Calculations with PBEsol, run in VASP, can tell us at which biaxial strain in the (001) plane the volume per atom of Ba2HfTiO6 (P4/mmm) comes to 13.996 Å³, within a tolerance of 0.040 Å³. It helps to keep in mind that the calculations cover just 0, +1.2, +2.4 and +3.6 %, and nothing beyond these settings.

The search opens at 0 %, with a result of 13.530 Å³. It is known that stretching a crystal usually gives it more volume. Because the result obtained so far is too low, the next run uses +1.2 %, and it yields 13.765 Å³. A linear estimate from the last two runs puts the target near +2.4 %. The nearest setting we can use is +2.4 %, and it yields 14.007 Å³. This run, at +2.4 %, gives 14.007 Å³ and meets the target. In all, three runs were needed.